Target mean nearest-neighbour distance of FeSe (Cmme) via control of pressure

Objective: find the pressure at which the mean nearest-neighbour distance of FeSe (Cmme) reaches 2.325 Å within 0.001 Å. Each run is a rev-vdW-DF2 calculation in VASP. Runs are available only at the following settings: 0, 1, 2 and 4 GPa.

Starting at 0 GPa, the result is 2.331 Å. The current result is too high. It is known that pressure usually brings the atoms closer together. Accordingly, 1 GPa is chosen next. Result: 2.325 Å. This meets the target within the tolerance, which concludes the search.